Problem: find a crystal among 11 crystals that contain germanium with a density of states near the Fermi level of 0.122 states/eV per atom, within 0.020 states/eV per atom. Method: calculate the density of states near the Fermi level with OFR2 in VASP, candidate by candidate. Before these calculations, the structures had been relaxed with r2SCAN. The following table gives the known mean atomic mass for each candidate.

| candidate | mean atomic mass (u) |
|---|---|
| Ta2SiGe3 (C2) | 101.31 |
| Zr2SiGe3 (C2) | 71.40 |
| Ti2SiGe3 (C2) | 56.95 |
| Ti4InGeC2 (P-6m2) | 50.37 |
| Hf2SiGe3 (C2) | 100.49 |
| NiGe (Pnma) | 65.66 |
| Ti2V2SiGe (P4mm) | 49.72 |
| CuGeBiSe (R3m) | 106.03 |
| SiGe2Pb3 (P3m1) | 132.49 |
| Ti2Mo2SiGe (P4mm) | 64.72 |
| Hf2Co4Si3Ge (Amm2) | 74.96 |

Among crystals that contain germanium, a higher mean atomic mass mostly goes with a lower density of states near the Fermi level, according to earlier results. We use this to choose the next candidate.

The first candidate is Hf2Co4Si3Ge, with a density of states near the Fermi level of 0.513 states/eV per atom. To bring the value down, we pick a crystal whose mean atomic mass is higher: SiGe2Pb3, at 132.49 u. The result is 0.131 states/eV per atom. Its value matches the target of 0.122 states/eV per atom within the tolerance, and the search stops after two runs.